The task is to find the pressure at which CaTi2O5 (Pmmn) has a band gap of 2.59 eV, within 0.06 eV, using PBE calculations in Quantum ESPRESSO 7.5. Here the choice is restricted: a run can be set up at 0, 5, 10 and 15 GPa, but nowhere else.

A first calculation is made at 0 GPa. It returns 3.05 eV. With the first run at a limit of the range and its value too high, the remaining candidates all lie on one side. Trying 10 GPa next gives 2.57 eV. That is within the tolerance, so the search ends after two runs. For exactly 2.59 eV, interpolation between the runs gives a setting of about 9.58 GPa.